Target transverse speed of sound among crystals with the cubic perovskite structure

Among 12 crystals with the cubic perovskite structure, a crystal with a transverse speed of sound of 1.252 km/s, within 0.100 km/s, is sought. Each candidate is calculated in turn with PBE using GPAW. Earlier calculations give the following values of volume per atom for the candidates.

```
candidate  volume per atom (Å³)
CaSiO3                     9.47
CsPbCl3                   37.44
RbVF3                     15.12
SrTiO3                    12.26
BaTiO3                    13.08
RbNiF3                    14.04
RbCdCl3                   29.26
BaSnO3                    14.56
CsCdCl3                   30.03
PbZrO3                    14.58
KCdCl3                    28.80
CsPbI3                    52.56
```

Earlier results for crystals with the cubic perovskite structure show that a larger volume per atom mostly comes with a lower transverse speed of sound. This trend guides the choice of candidates. The calculation for KCdCl3, chosen first, gives a transverse speed of sound of 2.062 km/s. With the result too high, the search turns to a larger volume per atom. CsPbCl3, with 37.44 Å³, gives 1.548 km/s. Since the value exceeds the target, a crystal with a larger volume per atom is chosen next. This is CsPbI3, at 52.56 Å³, which gives 1.206 km/s. This lies inside the tolerance, which identifies this crystal as the one sought.